This report tracks a search: we vary the biaxial strain in the (0001) plane for K2PtC2 (P-3m1) until its strain normal to the plane reaches 0.101 % within 0.010 %, calculating with PBEsol in VASP 6.6.1. We restrict the search to -2, -1, +1 and +2 %, since the setup allows runs at these settings only.

The first result is -0.057 %, at +1 %. The last run leaves the value too low. It is known that a crystal that is stretched in a plane usually gets thinner across it. Accordingly, the next run takes -2 %, giving 0.126 %.

The results at -2 % and +1 % bracket the target. We therefore try -1 %, between the two, and get 0.060 %. The search ends without a match. Settings -2 % and -1 % are neighbours and enclose 0.101 %, yet both miss the tolerance. Of the two, -2 % gives the closer value, 0.126 %, and a linear estimate places the target near -1.6 %.